For 16 crystals of space group P3m1, the question is which one reaches a density of 5.109 g/cm³ within 0.200 g/cm³. One candidate after another is calculated with PBE+D3(BJ), using GPAW. The table below gives the mean atomic mass of each candidate, which is available in advance.

```
candidate    mean atomic mass (u)
Zn3SeS2                     56.54
TaWSe3S                    105.63
Mo4Te3Se2S3                 85.06
Al3Ga5Se8                   66.33
ZrHfTiS6                    56.66
ZrVSe3S                     68.52
Re2W2Se5S3                 102.59
Mo2TeS3                     69.28
CdHg2Te3                   149.40
Ga4In4Se5S3                 76.83
AuBSe2                      91.43
TiSn2Se4S2                  73.92
TaPF                        76.97
TaMoTeSe3                  106.90
Nb2Re2Se5S3                 87.44
VMoSeS3                     53.67
```

Guided by earlier results for crystals of space group P3m1, in which a higher mean atomic mass mostly came with a higher density, the search picks its candidates accordingly.

1. For the first candidate, Mo2TeS3, the density comes out as 6.148 g/cm³.
2. Since the result exceeds the target, the next candidate is VMoSeS3, with a lower mean atomic mass of 53.67 u. Its result is 5.119 g/cm³.

The result matches the target of 5.109 g/cm³ within the tolerance, so this is the crystal that was looked for.